Searching crystals of three elements for a wanted maximum zone-centre phonon frequency without LO shift

We're looking through 13 crystals of three elements for a maximum zone-centre phonon frequency without LO shift of 185.5 cm⁻¹, with a tolerance of 20.0 cm⁻¹. The maximum zone-centre phonon frequency without LO shift of each candidate is calculated with WC in SIESTA 5.4.2 as we go. So we start from what earlier calculations give for the mean nearest-neighbour distance of each candidate:

| candidate | mean nearest-neighbour distance (Å) |
|---|---|
| ScZn3C2 (P6/mmm) | 2.3111 |
| Ta4GeC3 (P-43m) | 2.1466 |
| LaCuO2 (R-3m) | 1.9555 |
| Sn3Te2Se (I4/mmm) | 3.0584 |
| HfGeO4 (I-4m2) | 1.9511 |
| ZrNiSi2 (P4/mmm) | 2.6970 |
| YInN2 (R3m) | 2.2018 |
| Zn2TeSe (P4/mmm) | 2.7604 |
| Sc3TiN4 (Pm-3m) | 2.2009 |
| CsNaSe (P4/nmm) | 2.9959 |
| Zn3CdO4 (Amm2) | 1.9749 |
| MgCuS2 (C2/m) | 2.3812 |
| MgGa2As2 (R-3m) | 2.5609 |

So for crystals of three elements, earlier results say the mean nearest-neighbour distance and the maximum zone-centre phonon frequency without LO shift mostly move in opposite directions. A larger mean nearest-neighbour distance tends to mean a lower maximum zone-centre phonon frequency without LO shift, and we pick on that basis. Starting with ScZn3C2, we get a maximum zone-centre phonon frequency without LO shift of 475.1 cm⁻¹. The value is too high. A crystal with a larger mean nearest-neighbour distance is taken next, Zn2TeSe (2.7604 Å), and gives 174.5 cm⁻¹. So the search is over, since this crystal is the one being looked for.